To find the biaxial strain in the (001) plane that gives TiGeO4 (P-42_1m) a mean nearest-neighbour distance of 1.9102 Å (within 0.0006 Å), I ran the chgnet package with CHGNet 0.3.0+D3(BJ) at several settings. Keep in mind that the settings are limited to -2.25, -1.5, -0.75 and 0 %.

At 0 %, the result was 1.9120 Å. The value so far is too high. We know that stretching a crystal usually moves its atoms apart. So I tried -0.75 % next. It gives 1.9105 Å. This lies within the tolerance of the target. The search took two runs.